## Searching crystals that contain silver for a chosen density

We have 13 crystals that contain silver and want one with a density of 11.353 g/cm³, within 0.400 g/cm³. The density is calculated for one candidate at a time, with r2SCAN using the unnamed plane-wave code. The following table lists the candidates together with their mean atomic mass, which is already known.

```
candidate   structure  mean atomic mass (u)
Nb3Ag            Cmmm                    97
Ag2HCl           R-3m                    63
CuAg5Sn6          R-3                   110
InAg2Au         P-3m1                   132
Ag5SnPbO6        P312                    74
LiAl2AgTe4        I-4                    85
In2NiAg          C2/m                    99
CuAg2Sn          Pmm2                    99
AgAu2Sn         P-6m2                   155
Ag3Au2           R-3m                   144
ZnAgPt2          Pmmm                   141
Ag4Br3Cl        P-43m                    88
ScZrAgHg5        Amm2                   156
```

Since earlier results for crystals that contain silver show that a higher mean atomic mass mostly goes with a higher density, we can use the mean atomic mass to guide the choice.

1. The search starts with AgAu2Sn, which gives 11.863 g/cm³.
2. Too high. Ag3Au2, with a lower mean atomic mass of 144 u, comes next. It yields 13.727 g/cm³.
3. The rule of thumb does not hold for Ag3Au2, whose result lies further from the target. Clearly more than the mean atomic mass counts here, and we continue. To bring the value down, we take InAg2Au, which has a lower mean atomic mass (132 u). This gives 11.583 g/cm³.

This crystal therefore meets the target, and the search stops after three runs.